We vary the strain along [111] under uniaxial stress for W (bcc). The goal is a mean nearest-neighbour distance of 2.669 Å, within 0.003 Å. The calculations use PBEsol in Quantum ESPRESSO. Only a fixed set of settings is available. These are -2.25, -1.5, -0.75 and 0 %.

At 0 %, the first run gives 2.731 Å. The result so far is too high. We know that stretching a crystal usually moves its atoms apart. So the next run uses −0.75 %. It gives 2.711 Å. A straight line through the last two runs reaches the target at about −2.32 %. The nearest available setting is −2.25 %. It gives 2.670 Å. This value is close enough to the target. No further runs are needed.